Which of 13 crystals of four elements has a minimum direct gap of 3.998 eV, within 0.200 eV? The minimum direct gap is calculated with HSE06 in the unnamed code, one candidate at a time.

The volume per atom of each candidate is known from earlier calculations and is listed below.

| candidate | structure | volume per atom (Å³) |
|---|---|---|
| Ba2NbGaO6 | P4/mmm | 13.174 |
| ScInB2O6 | R-3 | 10.241 |
| BaTiAl2O6 | R32 | 10.751 |
| Ba3ZnP2O | P4/mmm | 31.348 |
| Na2BiSbO4 | C2 | 15.832 |
| Al6SbAsP4 | C222 | 22.204 |
| La2ScInO6 | P2_1/c | 13.627 |
| SrSc2TiO6 | P4/mmm | 12.390 |
| LiYRhSb | F-43m | 17.906 |
| SrZrAl2O6 | R32 | 10.166 |
| ScAlIn2O6 | C2/m | 10.989 |
| Cu2ZnSnS4 | I-42m | 20.187 |
| AlInAsP | P3m1 | 24.222 |

Among crystals of four elements, a larger volume per atom has mostly gone with a smaller minimum direct gap in earlier results, and the search uses this as a guide. First comes ScInB2O6. Its minimum direct gap is 6.301 eV. The result is too high. A crystal with a larger volume per atom follows, LiYRhSb at 17.906 Å³, and gives 1.337 eV. The last two results, joined by a straight line, call for a volume per atom near 13.797 Å³. Among those left, La2ScInO6 (13.627 Å³) is closest. It gives 5.243 eV. A straight line through the last two results puts the target at a volume per atom of about 14.991 Å³. Of the crystals left, Na2BiSbO4 comes nearest (15.832 Å³) and gives 2.209 eV. No untried candidate has a volume per atom between 13.627 Å³ and 15.832 Å³, the range in which the results and the search rule place the wanted crystal. The search therefore stops without a find. Of the crystals computed, La2ScInO6 came closest, at 5.243 eV.